Using MACE-MPA-0 in MACE, I calculate the shear modulus of 12 crystals of three elements one at a time until one gives 51.1 GPa within 3.0 GPa. The table gives the volume per atom of each candidate, taken from earlier calculations.

| candidate | volume per atom (Å³) |
|---|---|
| PbAs2O6 (P-31m) | 13.3 |
| ThLaZn4 (Pmmm) | 22.1 |
| NaAgS (I4/mmm) | 28.2 |
| LuScO3 (P-3m1) | 11.9 |
| TiCdN2 (I-42d) | 14.1 |
| B3PN2 (Cmc2_1) | 8.2 |
| Al2PN (P-4m2) | 14.8 |
| AgAsS2 (R-3m) | 19.3 |
| ScNiSb (half-Heusler) | 19.0 |
| PtIrW6 (P4/mmm) | 15.6 |
| FeCo2Pd5 (Pm) | 14.1 |
| Hf4SnO10 (C2/m) | 11.0 |

Among crystals of three elements, those with a larger volume per atom have mostly shown a lower shear modulus in earlier results. I relied on this when selecting candidates. For AgAsS2, the first candidate, I get 21.6 GPa. The last result falls short, so I turn to TiCdN2, whose volume per atom of 14.1 Å³ is smaller. This gives 47.1 GPa. A linear estimate gives a volume per atom of about 13.3 Å³. The nearest remaining candidate is PbAs2O6 with 13.3 Å³, and its result is 52.5 GPa. This is the crystal I was looking for.